Which of these 8 films with (001) faces that contain iridium has a surface energy of 1.50 J/m², to within 0.03 J/m²? We find out by calculating candidates one after another with SevenNet-0 in SevenNet.

From earlier calculations, the candidates have the following values of mean nearest-neighbour distance:

| candidate | crystal structure | film | mean nearest-neighbour distance (Å) |
|---|---|---|---|
| Pt4Ir(001) | I4/m | 7.9 Å | 2.6792 |
| PtIrSi2(001) | P2_1/m | 6.0 Å | 2.3895 |
| CoIrSi2(001) | P2_1 | 13.9 Å | 2.3485 |
| IrO2(001) | rutile | 6.3 Å | 1.9004 |
| CoIr2(001) | C2/c | 4.3 Å | 2.5190 |
| IrAs2(001) | P2_1/c | 8.5 Å | 2.4319 |
| NiPd2IrGe2(001) | P-4m2 | 19.3 Å | 2.4928 |
| Na4IrO4(001) | I4/m | 4.8 Å | 2.0830 |

The choice is guided by earlier results for films with (001) faces that contain iridium, where a larger mean nearest-neighbour distance usually came with a higher surface energy.

Starting with NiPd2IrGe2(001), we get a surface energy of 0.95 J/m². We fell short, so the next pick has a larger mean nearest-neighbour distance. That is Pt4Ir(001), with 2.6792 Å, giving 1.96 J/m². A linear estimate from the last two points lands at about 2.5943 Å for mean nearest-neighbour distance. The closest remaining candidate is CoIr2(001) (2.5190 Å), which gives 1.48 J/m². This is the crystal we were looking for, so the search stops after three runs.